### Tuning the density of states near the Fermi level of Ti2Ag (I4/mmm) by thickness of a film with (110) faces

The question here is at which thickness of a film with (110) faces the density of states near the Fermi level of Ti2Ag (I4/mmm) comes within 0.010 states/eV per atom of 1.488 states/eV per atom. I answered it with PBE calculations in VASP. All calculations start from structures that I relaxed earlier with LDA. I can only run the calculation at the following settings: 4, 8.1, 12.1 and 16.1 Å.

The first run, at 8.1 Å, gives 1.428 states/eV per atom. Too low, but from one run alone I could not tell which way to move. A second run at 12.1 Å gives 1.331 states/eV per atom. Wrong direction. On the other side, at 4 Å, the result is 1.482 states/eV per atom. The result meets the target of 1.488 states/eV per atom within the tolerance, so the search ends after three runs.